At which biaxial strain in the (001) plane does the volume per atom of AgMo (Cmmm) reach 16.06 Å³, within 0.03 Å³? We answer this with PET-OMat-S calculations in UPET 0.3.1. We can only run the calculations at -1.6, -0.8, 0, +0.8 and +1.6 %.

First setting: +0.8 %. Result: 16.48 Å³. So far the result is too high. We know that stretching a crystal usually gives it more volume, so the next run uses -0.8 %. It gives 16.22 Å³. The linear estimate from the last two runs puts the target near -1.78 %. We run at -1.6 %, the closest setting available, and get 16.08 Å³. The value lies within the tolerance of the target, so no further runs are needed.

The runs described above are summarized below in the order they were performed.

\begin{tabular}{lr}
\hline
strain (\%) & volume per atom (Å³) \\
\hline
0.8 & 16.48 \\
-0.8 & 16.22 \\
-1.6 & 16.08 \\
\hline
\end{tabular}